The aim is to establish the biaxial strain in the (111) plane for which the minimum direct gap of Si3Ge4Sn (P-43m) lies within 0.010 eV of 0.261 eV. To this end, runs at several settings were made with LDA in PySCF. The crystal structures had previously been relaxed with PBEsol, and these calculations were made on the relaxed structures. The available settings are restricted to -2.25, -1.5, -0.75 and 0 %, and no intermediate values can be computed.

A first calculation at 0 % yields 0.368 eV. The next run uses -1.5 % and gives 0.262 eV. It was chosen because the first run, at a setting at one end of the range, had given a value that was too high, which left only settings on one side. The deviation from the target is within the tolerance, and the search ends here.